## Searching among crystals that contain molybdenum for a target minimum direct gap

The question here is which of 11 crystals that contain molybdenum has a minimum direct gap of 3.224 eV, within 0.030 eV. The minimum direct gap is calculated for one candidate at a time with vdW-DF-cx in Quantum ESPRESSO 7.5. Before these calculations, all structures were relaxed with PBE+D3(BJ). The mean atomic mass is already known for every candidate and is listed below.

| candidate | mean atomic mass (u) |
|---|---|
| Mo4Te2Se3S3 (Pm) | 81.01 |
| MoSeS (R3m) | 68.99 |
| MoSeS (P-3m1) | 68.99 |
| Mo4SeS7 (Cm) | 57.27 |
| MoS2 (P6_3/mmc) | 53.36 |
| W2Mo2Se5S3 (P3m1) | 87.55 |
| WMoSe2S2 (P3m1) | 83.64 |
| WMoTe4 (P-6m2) | 131.70 |
| MoTeS (R3m) | 85.20 |
| WMoSe4 (P-6m2) | 99.28 |
| ZrMo2O8 (P-3m1) | 37.37 |

The choice of the next candidate draws on earlier results for crystals that contain molybdenum: there, a higher mean atomic mass mostly accompanies a smaller minimum direct gap.

For WMoSe2S2, the first candidate, the minimum direct gap comes out as 1.465 eV.

With the value too low, ZrMo2O8 follows, having a lower mean atomic mass of 37.37 u. It gives 3.207 eV.

The tolerance is satisfied, which identifies this crystal as the one the search was looking for.